# Which share of Sn replaced by Zr gives KLaSn2O6 (P4/mmm) the wanted volume per atom

The target is a volume per atom of 13.973 Å³ for KLaSn2O6 (P4/mmm), within 0.020 Å³, and the setting to find is the share of Sn replaced by Zr. The runs used PBE in the unnamed plane-wave code. The available settings for runs are 0, 25, 50, 75 and 100 %, and no others.

At 100 %, the first run gives 14.345 Å³. With the first run at the limit of the range giving a value that was too high, every remaining setting lies on one side of it. Next in line was 75 %, which gave 14.210 Å³. The last two runs give a linear estimate of about 31 %. The next run is at 25 %, the nearest setting, and gives 13.967 Å³. This lies within the tolerance of the target, which ends the search.